Biaxial strain in the (010) plane as a means to set the density of CdHgPCl (Pmm2)

MACE-MPA-0 calculations with MACE 0.3.16 locate the biaxial strain in the (010) plane giving CdHgPCl (Pmm2) a density of 5.412 g/cm³ (tolerance 0.020 g/cm³). The accessible settings are restricted to -2.4, -1.2, 0, +1.2 and +2.4 %.

At -2.4 %, the result is 5.558 g/cm³. The current value is too high, and stretching a crystal usually lowers its density. The search therefore moves to -1.2 %, with 5.458 g/cm³.

The direction is right, the step too small. At 0 %, further on, the result is 5.356 g/cm³. The search ends without a match. The target of 5.412 g/cm³ falls between the results for -1.2 % and 0 %, adjacent settings, yet neither is within tolerance. The nearest is -1.2 % (5.458 g/cm³). Interpolating linearly, the target would be reached at about -0.7 %.

All runs described above are listed below in the order performed.

```
strain (%)  density (g/cm³)
-2.4                  5.558
-1.2                  5.458
0                     5.356
```